Which of 10 crystals of the CsCl type has an elastic constant C11 of 258.0 GPa, within 10.0 GPa? Candidates are calculated one at a time with PET-OMat-S in UPET.

The table below gives the mean nearest-neighbour distance of each candidate. All values come from earlier calculations.

```
candidate  mean nearest-neighbour distance (Å)
LiPb                                    3.0888
NbMo                                    2.8016
CdAu                                    2.9369
FePt                                    2.6420
ScRh                                    2.7992
YAu                                     3.1208
CaCd                                    3.3351
AlIr                                    2.6105
YAg                                     3.1561
YCu                                     3.0059
```

Earlier results for crystals of the CsCl type show that those with a larger mean nearest-neighbour distance mostly have a lower elastic constant C11. This guides the choice among the candidates. For YAu, the first candidate, the elastic constant C11 is 111.4 GPa. The result is below the target. A smaller mean nearest-neighbour distance is chosen next: ScRh, with 2.7992 Å, which gives 256.7 GPa. The result agrees with the target of 258.0 GPa within the tolerance. This crystal is the one looked for.